The task is to find the biaxial strain in the (010) plane that gives GaAlN2 (Pm) a mean nearest-neighbour distance of 1.884 Å, to within 0.002 Å. The runs use PET-MAD-S 1.6 in UPET. Calculations are available only at the following settings: -2.4, -1.2, 0, +1.2 and +2.4 %.

Starting at 0 %, the run gives 1.907 Å. So far the result is too high. It is known that stretching a crystal usually moves its atoms apart. The search therefore continues with -2.4 % and obtains 1.885 Å. That falls within the tolerance, which ends the search. It took two runs in total.